Among 8 crystals of space group R-3m, I look for one with an effective hole mass of 0.65 mₑ, allowing 0.02 mₑ either way. Each candidate is calculated separately with LAK in VASP. All structures come from an earlier relaxation with PBEsol.

For each candidate, the minimum direct gap is known from earlier calculations and is given here.

| candidate | minimum direct gap (eV) |
|---|---|
| CdPb3Te4 | 1.24 |
| GaInN2 | 1.66 |
| RbLaO2 | 3.81 |
| ZrTiO4 | 2.39 |
| SiGe | 1.16 |
| Sc3InN4 | 2.27 |
| ScGaN2 | 3.59 |
| Ca6As3P | 1.37 |

Earlier results on crystals of space group R-3m link a larger minimum direct gap to a larger effective hole mass in most cases, and I rely on that when picking candidates.

My first calculation is for CdPb3Te4, and it gives 0.23 mₑ. That is too low, so I turn to a crystal with a larger minimum direct gap: ZrTiO4, whose minimum direct gap is 2.39 eV. It gives 0.66 mₑ. This candidate is the one I wanted, found after two runs.